# Tuning the density of Al2InN3 (I-4m2) by biaxial strain in the (001) plane

Calculations with PBEsol in Quantum ESPRESSO were used to determine the biaxial strain in the (001) plane for which Al2InN3 (I-4m2) reaches a density of 5.00 g/cm³, within 0.01 g/cm³. The available runs are restricted to -4.5, -3, -1.5 and 0 %, and intermediate settings were not computed.

The search began at 0 %, where the value is 4.87 g/cm³. It is known that stretching a crystal usually lowers its density. As the value so far is too low, the search turned to -3 %, where the result was 5.00 g/cm³. The result falls within the tolerance, so no further runs are needed. In total the search took two runs.